Task: which of 12 crystals of space group P1 that contain selenium has a band gap of 0.61 eV, within 0.06 eV? We calculate the band gap with PBE+D3(BJ) in VASP, one candidate at a time. The table below shows the mean nearest-neighbour distance for each candidate. These values come from earlier calculations.

| candidate | mean nearest-neighbour distance (Å) |
|---|---|
| W4Se3S5 | 2.4372 |
| PtSeS | 2.4390 |
| Mo3Se2S4 | 2.4255 |
| GaIn3Se4 | 2.5950 |
| SeS | 2.1994 |
| SeS5 | 2.1021 |
| Nb3Se2S4 | 2.4900 |
| SnSeS | 2.6264 |
| Ga3InSe4 | 2.5093 |
| In4SeS3 | 2.5789 |
| TeSe5 | 2.4890 |
| Li4H4SeSO10 | 1.4677 |

Earlier results for crystals of space group P1 that contain selenium show a pattern. Those with a larger mean nearest-neighbour distance mostly have a smaller band gap. This guides our choice.

The search begins with W4Se3S5, which gives 0.90 eV.

The value is above the target. So the next crystal should have a larger mean nearest-neighbour distance. Ga3InSe4 has 2.5093 Å, and it gives 0.65 eV.

Ga3InSe4 gives 0.65 eV. This meets the target of 0.61 eV. It took two runs.